### Dependence of the electron affinity of CdTe (wurtzite) on thickness of a film with (10-10) faces

We sought the thickness of a film with (10-10) faces at which the electron affinity of CdTe (wurtzite) reaches 3.67 eV within 0.03 eV, using PBE calculations in Quantum ESPRESSO. Calculations are available only at the following settings: 4, 8.1, 12.1 and 16.2 Å.

The first run, at 16.2 Å, gives 4.22 eV. Since the initial calculation was performed at the extreme setting and already exceeded the target, the search could continue in one direction only. The setting 8.1 Å was examined next and yielded 3.96 eV.

The direction was correct but the step too small, and a further run at 4 Å yields 3.67 eV. With the target of 3.67 eV reproduced within the tolerance, the search is complete.